The question is which of 10 crystals of space group C2/m has a volume per atom of 19.27 Å³, within 0.50 Å³. The volume per atom is calculated with PBE+D3(BJ) in VASP, one candidate at a time. Each candidate's mean atomic mass is known beforehand and listed here.

| candidate | mean atomic mass (u) |
|---|---|
| Zr4HfSn3S16 | 58.9 |
| BiSbSe3 | 113.5 |
| NbWS4 | 67.5 |
| ZrTiPTe2 | 85.1 |
| BiCl3 | 78.8 |
| TiSeS | 53.0 |
| Zr4Hf3SnS16 | 63.8 |
| NbSnS4 | 56.6 |
| Te | 127.6 |
| PtWS4 | 84.5 |

For crystals of space group C2/m, earlier results show a larger volume per atom mostly in those with a higher mean atomic mass. The search follows this.

The first candidate is Zr4HfSn3S16, with a volume per atom of 22.26 Å³.

Since the value is too high, the next choice is TiSeS, whose mean atomic mass is lower at 53.0 u. The result is 19.30 Å³.

That meets the target of 19.27 Å³, and the search stops after two runs.